This search covers 13 crystals that contain boron and looks for a minimum direct gap of 4.38 eV within 0.10 eV, using PBE as implemented in VASP for one candidate after another. The atomic positions and cell shapes used here were obtained earlier with PBEsol.

Each candidate's mean atomic mass is known in advance and given below.

```
candidate         mean atomic mass (u)
TaBO4 (I4_1/amd)                 42.63
Sc2InBN4 (R-3m)                  33.95
AlB3P2N2 (P3m1)                  18.67
AlBN2 (C2)                       16.45
Al2B3As5 (R3m)                   46.10
B2PN (R3m)                       16.65
BN (wurtzite)                    12.41
ScBN2 (R3m)                      20.95
GaIn2BN4 (Pm)                    45.78
InBN2 (R3m)                      38.41
Sr2MgB2S6 (C2/m)                 37.59
ScAl4BN6 (P3m1)                  20.64
Al2BAs3 (I-4m2)                  48.26
```

To pick candidates we lean on earlier results for crystals that contain boron: those with a higher mean atomic mass mostly have a smaller minimum direct gap. We start with InBN2, which gives 0.86 eV. Too low. The next candidate is AlBN2, with a lower mean atomic mass of 16.45 u, and it gives 2.65 eV. Since we fell short, we look for a lower mean atomic mass. BN, at 12.41 u, gives 8.30 eV. End of search, three runs in total. To reach 4.38 eV, the crystal would need a mean atomic mass between 12.41 u and 16.45 u, as both the results and the search rule indicate. None of the remaining untried candidates lies there. The closest value we obtained was 2.65 eV, for AlBN2.